The lattice parameter c of CaZn2Sb2 (P-3m1) is to be brought to 7.353 Å, within 0.006 Å, by adjusting the pressure. All runs use r2SCAN in VASP. Results can be obtained at 0, 0.5, 1, 1.5 and 2 GPa. Intermediate or additional settings are not available.

Starting at 0 GPa, the value obtained is 7.469 Å. At this stage the result is too high. It is known that pressure usually shortens the lattice parameters. The search therefore moves to 0.5 GPa, where the value is 7.439 Å. A linear estimate from the last two results places the target near 1.93 GPa. At 2 GPa, the closest setting available, the value is 7.357 Å. This lies within the tolerance, and the search ends here.